### Screening crystals of space group P3m1 that contain phosphorus for a set lattice parameter a

We have 9 crystals of space group P3m1 that contain phosphorus and want one with a lattice parameter a of 3.950 Å, give or take 0.030 Å. Each candidate gets its own r2SCAN calculation in GPAW.

The search can draw on the mean atomic mass, known for all candidates and listed below.

```
candidate  mean atomic mass (u)
Ga3AsPN                    54.8
GaB2P3                     30.7
AlGa2P3                    43.2
Al3AsPN                    33.5
VMoP2                      52.2
In3AsPN                    77.4
B3AsPN                     25.4
Al3SbAsP                   51.4
Ga2AsP                     61.3
```

The search draws on a trend in earlier results for crystals of space group P3m1 that contain phosphorus. Those with a higher mean atomic mass mostly show a larger lattice parameter a. The search starts with B3AsPN. Its lattice parameter a is 3.104 Å. That is too low, so we pick a crystal with a higher mean atomic mass: Ga2AsP, with 61.3 u. It gives 3.931 Å. That matches the target of 3.950 Å, and the search ends after two runs.